Which of 9 sheets that contain tin has a minimum direct gap of 1.086 eV, within 0.080 eV? The minimum direct gap is calculated with PBE+D3(BJ) in VASP 6.6.1, one candidate at a time.

Known values of the mean nearest-neighbour distance, from earlier calculations, are listed for each candidate below.

```
candidate                         form  mean nearest-neighbour distance (Å)
Sn3PbO4                   single layer                                 2.22
TiSn3Se8                      2 layers                                 2.63
SnPb3O4                   single layer                                 2.21
GeSn3Se4S4                    2 layers                                 2.56
ZnSnSe2     parallel, Se over a hollow                                 2.57
PtSnTeSeS2                single layer                                 2.53
PtSnSeS3                      2 layers                                 2.45
CdSn3O4                   single layer                                 2.19
SiSnCS                    single layer                                 2.01
```

In sheets that contain tin, as earlier results show, the minimum direct gap mostly falls as the mean nearest-neighbour distance rises: a larger mean nearest-neighbour distance goes with a smaller minimum direct gap. This guides the search.

First comes Sn3PbO4, with a minimum direct gap of 2.767 eV. That is too high, so the next candidate has a larger mean nearest-neighbour distance: TiSn3Se8, with 2.63 Å. It gives 0.191 eV. Joining the last two results by a straight line suggests a mean nearest-neighbour distance of about 2.49 Å. PtSnTeSeS2, at 2.53 Å, is the nearest remaining candidate and gives 0.279 eV. Since the value is too low, PtSnSeS3 is chosen next for its smaller mean nearest-neighbour distance, 2.45 Å. It gives 1.132 eV. This is the crystal the search was aiming for.